Which of 11 crystals that contain copper has a formation energy of 0.418 eV/atom, within 0.040 eV/atom? The formation energy is calculated for one candidate at a time, with r2SCAN in GPAW. The following table lists the candidates with their mean atomic mass, known beforehand.

| candidate | structure | mean atomic mass (u) |
|---|---|---|
| LuZnCuAs2 | P3m1 | 90.7 |
| CuIr | P-1 | 127.9 |
| CuSn2O3 | Cmm2 | 58.2 |
| CuAuO2 | R-3m | 73.1 |
| In4Cu5Sn | Cm | 89.6 |
| Mg2Cu | Fddd | 37.4 |
| AlGaCu10Hg4 | Cmmm | 95.9 |
| Ta2Cu3Ag | P3m1 | 110.1 |
| Zn2Cu4GeSnSe8 | C2 | 75.5 |
| ZnCu2SnSeS3 | C2 | 60.8 |
| CuPSe | Pnma | 57.8 |

Earlier results for crystals that contain copper show a trend. Those with a higher mean atomic mass mostly have a higher formation energy. We use this to guide the choice.

1. The first candidate is Zn2Cu4GeSnSe8. Its formation energy comes out at -0.456 eV/atom.
2. Too low. A crystal with a higher mean atomic mass is next. CuIr has 127.9 u and gives 0.445 eV/atom.

The result is close enough to the target of 0.418 eV/atom. This crystal is the answer, found after two runs.